### Finding the share of S replaced by Se that gives MgSnPb4S6 (P2/m) a chosen density

For MgSnPb4S6 (P2/m), a density of 6.933 g/cm³ is targeted, with a tolerance of 0.030 g/cm³. The share of S replaced by Se is varied, and each setting is calculated with PBE in VASP. Only the settings 0, 33.3, 66.7, 83.3 and 100 % are accessible in the calculations.

Starting at 100 %, the calculation returns 7.098 g/cm³.

The first run was made at an extreme setting. Its result was too high. This left only the settings on one side as candidates. The next choice was 66.7 %, which gave 6.878 g/cm³.

Since the results at 66.7 % and 100 % bracket the target, 83.3 % is chosen next. It yields 6.943 g/cm³.

The target was 6.933 g/cm³, and this result lies within the tolerance. The search therefore ends.